One of 10 crystals that contain arsenic is to be identified whose band gap comes to 0.65 eV, within 0.05 eV. The candidates are calculated in turn with PBE in Quantum ESPRESSO 7.5. The geometries on which these values rest were obtained by relaxation with PBEsol.

The following table lists the candidates together with the mean atomic mass of each, already known.

```
candidate           mean atomic mass (u)
GaAlAs2 (Pmc2_1)                    61.6
InAs (zinc blende)                  94.9
MnWAsP (P3m1)                       86.2
AlIn3SbAs3 (R3m)                    89.7
Ca4SbAsSe (P3m1)                    62.3
Ga5As3P2 (Imm2)                     63.5
Lu2AsPO8 (I-4m2)                    48.7
Al2AsP (P-4m2)                      40.0
Zn2AsI (P-6m2)                      83.1
Al3GaSb2As2 (Pm)                    68.0
```

For crystals that contain arsenic, previous calculations indicate that the band gap is mostly smaller where the mean atomic mass is higher. The candidates are selected on this basis.

1. The first calculation, for AlIn3SbAs3, yields a band gap of 0.00 eV.
2. This is too low, so a crystal with a lower mean atomic mass is taken next: Zn2AsI, with a mean atomic mass of 83.1 u. It gives 0.00 eV.
3. The result falls short of the target. The next candidate is therefore Al3GaSb2As2, whose mean atomic mass is lower at 68.0 u. Its result is 0.44 eV.
4. A linear estimate from the last two results puts the target near a mean atomic mass of 60.8 u. The closest remaining candidate is GaAlAs2, with 61.6 u, which yields 1.01 eV.
5. A straight line through the last two results places the target at a mean atomic mass of about 65.6 u. Of the remaining candidates, Ga5As3P2 comes nearest (63.5 u), and it gives 0.99 eV.

The five runs made did not yield the wanted crystal. Its mean atomic mass is expected to lie between 63.5 u and 68.0 u, an estimate based on the results so far and on the rule that directed the search. Every untried candidate lies outside this interval. The closest value obtained was 0.44 eV, for Al3GaSb2As2.